The task is to find which of 8 crystals that contain oxygen has a transverse speed of sound of 4.4 km/s, give or take 0.1 km/s. Each candidate is calculated in turn with r2SCAN+D4, using the unnamed plane-wave code.

The starting point is the mean nearest-neighbour distance of each candidate, which earlier calculations have already supplied:

| candidate | structure | mean nearest-neighbour distance (Å) |
|---|---|---|
| InCuO2 | P6_3/mmc | 1.91 |
| Al2GaInO6 | R3 | 1.91 |
| Zn2AlGa2InO8 | C2/m | 1.96 |
| MgZn3Cd2O6 | P31m | 1.99 |
| ZnCdO2 | P3m1 | 2.01 |
| LuGaO3 | R-3 | 1.99 |
| CsSe2O6 | Fd-3m | 1.98 |
| CsS2O6 | R-3m | 1.82 |

The choice of candidates is guided by what earlier results show for crystals that contain oxygen: a larger mean nearest-neighbour distance usually comes with a lower transverse speed of sound.

1. We start with InCuO2. Its transverse speed of sound is 2.5 km/s.
2. Too low, so we move to a smaller mean nearest-neighbour distance. The choice is CsS2O6, whose mean nearest-neighbour distance is 1.82 Å, and its result is 4.4 km/s.

The value now falls within the accepted range around the target, so this is the crystal the search was after.